**Biaxial strain in the (10-10) plane needed to reach a target minimum optical phonon frequency for SrTiO3 (R-3)**

For SrTiO3 (R-3), runs with PBEsol in the unnamed code search for the biaxial strain in the (10-10) plane that brings the minimum optical phonon frequency to 128 cm⁻¹, within 1 cm⁻¹. Sampling is restricted to -1.5, 0, +1.5 and +3 %, with nothing in between.

Starting at -1.5 % yields 140 cm⁻¹.

Too high: that was the outcome of the first run, made at the end of the available range. With the search now confined to one side, +1.5 % is tried next and gives 128 cm⁻¹.

The target of 128 cm⁻¹ is met within the tolerance, and the search is complete after two runs.